Among 13 crystals that contain niobium, I am looking for one with a Young's modulus of 177.3 GPa, within 10.0 GPa. I calculate the Young's modulus one candidate at a time with PET-OMAD-S in UPET 0.3.1.

For each candidate, the volume per atom from earlier calculations is listed below.

```
candidate           volume per atom (Å³)
Nb2PtIrMo4 (Pm)                    15.69
Nb3WMo3 (R3m)                      16.75
TiNb3C4 (Pm-3m)                    10.76
Zr3Nb3CN5 (Cm)                     11.18
Nb8As5P3 (P1)                      16.60
Nb2FeRuSb2 (P-4m2)                 18.09
TaNb2WGe4 (R3m)                    17.34
NbW (CsCl type)                    16.53
NbWAsP3 (Cm)                       15.56
TaNb5C2N4 (C2/m)                   10.72
NbW3Si7Ge (I4mm)                   13.81
Ti4Ta2NbMoC8 (Pm)                  10.33
ZrNbSi2 (Pmc2_1)                   16.13
```

For crystals that contain niobium, the Young's modulus is mostly lower where the volume per atom is larger, according to earlier results. This guided my choice. I started with Ti4Ta2NbMoC8. Its Young's modulus comes out as 396.9 GPa. Since the result is too high, I moved to ZrNbSi2, whose volume per atom is larger at 16.13 Å³. The result is 240.4 GPa. Above target, so the next candidate is TaNb2WGe4, with a larger volume per atom of 17.34 Å³. It gives 102.7 GPa. Drawing a straight line through the two latest results suggests a volume per atom of roughly 16.68 Å³. The closest remaining crystal is Nb3WMo3, at 16.75 Å³, which yields 92.9 GPa. The rule of thumb failed for Nb3WMo3, whose result moved away from the target. The volume per atom alone does not settle it, so the search continues. Since the result is too low, I moved to NbW, whose volume per atom is smaller at 16.53 Å³. The result is 171.7 GPa. This crystal meets the target of 177.3 GPa, and I stopped the search here.